For ThIr2Si2 (P4/nmm), we look for the biaxial strain in the (001) plane that gives a density of 12.48 g/cm³ within 0.03 g/cm³, using r2SCAN calculations in the unnamed plane-wave code. Runs are possible only at -1.5, 0, +1.5 and +3 %, and the search therefore stays within this set.

We start at 0 % and obtain 12.89 g/cm³.

So far the value is too high. We know that stretching a crystal usually lowers its density. The next run therefore uses +3 % and returns 12.50 g/cm³.

That meets the tolerance, so no further run is needed.